At which thickness of a film with (0001) faces does the band gap of ZnSnO3 (R-3) reach 1.521 eV, within 0.040 eV? We answer this with PBE calculations in VASP. Calculations exist for 4.8, 9.5, 14.3 and 19.1 Å and for no other settings.

The first run, at 9.5 Å, gives 1.919 eV.

That is too high. We need a second point to see the trend and choose 19.1 Å. The result is 1.549 eV. The result meets the tolerance. We stop here.